This search looks for the biaxial strain in the (0001) plane at which the minimum direct gap of Sc4InN5 (R-3m) equals 1.48 eV, with a tolerance of 0.01 eV. The calculations are done with PBEsol in Quantum ESPRESSO. Results can be obtained at -1.6, -0.8, 0, +0.8 and +1.6 %, but not at intermediate settings.

The search begins at −1.6 %, which gives 1.23 eV.
A value too low at the extreme setting leaves settings on one side only. Of these, −0.8 % comes next. Its result is 1.29 eV.
By a linear estimate from the two most recent runs, the target lies at about +1.73 %. At +1.6 %, the nearest available setting, the result is 1.48 eV.
This is within the tolerance, and the search ends.